### Screening of point defects in crystals that contain nitrogen for a target defect formation energy

Which of 11 point defects in crystals that contain nitrogen has a defect formation energy of 1.41 eV, within 0.30 eV, is examined here with PET-OMat-S in UPET 0.3.1, the defect formation energy being calculated for one candidate at a time. As a starting point, the outward shift of the neighbours of each candidate, as determined in earlier calculations, is shown below.

| candidate | crystal structure | defect | mean outward shift of neighbours (Å) |
|---|---|---|---|
| Ga3AlN4 | P3m1 | Ga vacancy (site 2 of 3), cell of 31 atoms | 0.184 |
| GaInN2 | P3m1 | Ga vacancy (site 2 of 2), cell of 31 atoms | 0.253 |
| Mg4Si2GeSnN8 | P1 | Si vacancy (site 1 of 2), cell of 31 atoms | 0.317 |
| ZnSiN2 | R-3m | N vacancy, cell of 27 atoms | 0.150 |
| TaMoN2 | P6_3/mmc | Ta vacancy, cell of 31 atoms | 0.068 |
| In2PN | R3m | P vacancy, cell of 27 atoms | −0.180 |
| InAlN2 | R-3m | In-on-Al antisite, cell of 28 atoms | 0.137 |
| Sc4Al3GaN8 | Pm | Al vacancy (site 1 of 3), cell of 31 atoms | 0.190 |
| HfMoN2 | P-6m2 | N vacancy (next to 3 Hf and 3 Mo), cell of 31 atoms | −0.083 |
| ScAl2InN4 | I-4 | Sc-on-In antisite, cell of 32 atoms | −0.068 |
| AlGa5N6 | Cm | N vacancy (site 2 of 6), cell of 35 atoms | −0.032 |

For point defects in crystals that contain nitrogen, it is known from earlier results that the defect formation energy is mostly higher where the outward shift of the neighbours is larger. This relation served as a guide in the search.

Calculation of the Al vacancy in Sc4Al3GaN8 as the first candidate yields 6.63 eV. This result is too high, so a crystal with a smaller outward shift of the neighbours is taken next: the N vacancy in AlGa5N6, with an outward shift of the neighbours of −0.032 Å. It gives 2.85 eV. The last two results, joined by a straight line, indicate an outward shift of the neighbours of approximately −0.117 Å. The candidate closest to this, the N vacancy in HfMoN2 (−0.083 Å), gives 1.59 eV. This crystal meets the target within the tolerance and is thus the one being looked for.